Matching a required work function of LiInO (P4/mmm) through the thickness of a film with (110) faces

I wanted to know at which thickness of a film with (110) faces the work function of LiInO (P4/mmm) would come to 3.879 eV, within 0.020 eV. This was worked out with PBE calculations in CP2K 2026.2. We were able to run the calculations at 4.3, 6.4, 8.6 and 10.7 Å and at no other settings.

A first run was made at 4.3 Å. It gave 3.830 eV.
The value from the first run was too low, and that run had been made at one end of the range of settings. This left only settings on one side, and of these 8.6 Å was run next, giving 4.042 eV.
With the target between the results at 4.3 Å and 8.6 Å, the next setting was 6.4 Å, between those two. The run gave 3.892 eV.
As this was close enough to 3.879 eV, the search was finished.